## Finding the strain along [001] under uniaxial stress that gives Na2PtO2 (Immm) a chosen volume per atom

Goal of this search: a volume per atom of 13.893 Å³ for Na2PtO2 (Immm), with a tolerance of 0.006 Å³. The setting varied is strain along [001] under uniaxial stress. Calculations use rev-vdW-DF2 in CP2K. We may pick from 0, +0.5, +1 and +1.5 %. No other setting can be run.

The search begins at 0 %, with a result of 13.816 Å³.

Here the result is too low. It is known that stretching a crystal usually gives it more volume. Following this, we try +1 %. It yields 13.897 Å³.

The result matches 13.893 Å³ within the tolerance. We stop here.